# Matching a target effective hole mass across crystals that contain bromine

We search 10 crystals that contain bromine for one with an effective hole mass of 0.99 mₑ, within 0.04 mₑ, and calculate each candidate in turn with PBE+D3 in SIESTA 5.4.2.

The following table gives the minimum direct gap of the candidates, taken from earlier calculations.

```
candidate     structure  minimum direct gap (eV)
Ag2BrF           P4/nmm                      1.8
BaCaBr2F2           R3m                      5.0
Cs2CdSnBr5Cl       Amm2                      1.7
K2SnPbBr6        P4/mmm                      0.9
Mg4CBr4          I4/mmm                      1.0
LiAuIBr            P3m1                      0.9
NaBr          rock salt                      4.3
Bi2IBr               Cm                      0.3
NaAgBrCl            R3m                      2.6
BaBrF            P4/nmm                      5.2
```

Earlier results for crystals that contain bromine suggest a rule of thumb. If the minimum direct gap is larger, the effective hole mass is mostly larger as well, and this steers the search.

For LiAuIBr, the first candidate, we get 0.80 mₑ. The result is too low. Next comes Cs2CdSnBr5Cl, whose minimum direct gap is larger at 1.7 eV, and it yields 0.24 mₑ. The result for Cs2CdSnBr5Cl runs against the rule of thumb, so other factors besides the minimum direct gap play a part. Since the value is too low, we try NaBr, which has a larger minimum direct gap (4.3 eV). It gives 1.00 mₑ. That makes this crystal the one we want, and we stop here.